Searching crystals that contain tin for a target effective electron mass

Among 16 crystals that contain tin, one with an effective electron mass of 0.472 mₑ, within 0.020 mₑ, is sought. Candidates are calculated one at a time with PBEsol in SIESTA 5.4.2. The structures used here had earlier been relaxed with PBE. Each candidate's band gap is known from earlier calculations and appears in the following table.

| candidate | structure | band gap (eV) |
|---|---|---|
| Ge2SnN4 | I-42d | 0.8 |
| Hf3SnO8 | Pmm2 | 2.5 |
| Sr4ZrSn3O12 | P4/m | 2.4 |
| CdSi2SnO7 | C2 | 2.4 |
| Ba2ZrSnO6 | P4/mmm | 2.7 |
| Mg2SiSnP4 | C2 | 1.6 |
| Si2SnO6 | C222 | 3.1 |
| Sr3Ti2SnO9 | P4/mmm | 1.8 |
| TiSnPb2O6 | Pmm2 | 1.7 |
| Sr4Zr3SnO12 | P4/m | 3.6 |
| SiGe3Sn4N8 | P1 | 1.1 |
| Zr2SiSnO8 | I-4m2 | 3.3 |
| MgCdSn2O6 | R3 | 1.4 |
| Hf3SnO8 | I-42m | 3.5 |
| HfSnPb2O6 | R3m | 2.8 |
| GaInSnO5 | P2/m | 1.0 |

For crystals that contain tin, earlier results show that the effective electron mass is mostly larger when the band gap is larger, so the next candidate is chosen with that in mind.

Calculated first, Zr2SiSnO8 gives an effective electron mass of 0.727 mₑ.

That lies above the target. Choosing a smaller band gap leads to Sr3Ti2SnO9, at 1.8 eV, which gives 0.610 mₑ.

The result is too high. Next is SiGe3Sn4N8, whose band gap is smaller at 1.1 eV, and it gives 0.490 mₑ.

This crystal is the one that was looked for, so the search ends here.